For LiMg (CsCl type), the pressure is to be found at which the Fermi velocity equals 9.243 ×10⁵ m/s within 0.008 ×10⁵ m/s. Runs are made with revPBE in VASP. The available settings are restricted to 0, 1.5, 3 and 6 GPa.

A first calculation is made at 0 GPa, with the result 9.185 ×10⁵ m/s.

The first run was made at an extreme of the available settings, and the value obtained was too low. Only the settings on one side therefore remain, and 1.5 GPa is taken next. It gives 9.241 ×10⁵ m/s.

The run at 1.5 GPa gives 9.241 ×10⁵ m/s, which satisfies the target. In all, two runs were required.